## Picking out one of the crystals that contain platinum by its volume per atom

Goal: find a crystal among 15 crystals that contain platinum with a volume per atom of 22.188 Å³ ± 0.300 Å³. Each candidate gets its own LDA run in VASP. The candidates, with their mean atomic mass, which is known already:

```
candidate      structure  mean atomic mass (u)
ZnPt5Si           P4/mmm                152.69
CoNi3PdPt3         P-4m2                115.83
Co3PdPt2O6          C2/m                 64.11
CuAgPtSn           F-43m                121.30
MgAg4Pt4Pb3         Pmm2                154.81
PtIrWMo             Pmmm                166.77
Ni3PdPt4Si8           Pm                 80.47
Hf2CoPtSi4            Pm                 90.42
PtGe               P2_13                133.86
Ni2AuPtSi2          P3m1                 94.27
PtBi           NiAs type                202.03
Cd4CuPt           P4/mmm                118.04
Au3Pt             I4/mmm                196.50
PtS          zinc blende                113.57
FePt           CsCl type                125.46
```

Past results on crystals that contain platinum point one way. A higher mean atomic mass usually comes with a larger volume per atom, and that helps decide what to try.

I started with Co3PdPt2O6, which gives a volume per atom of 9.843 Å³.

The result is below the target, so the next candidate should have a higher mean atomic mass. PtBi has 202.03 u and comes out at 22.251 Å³.

This crystal fits the target of 22.188 Å³. The search ends here.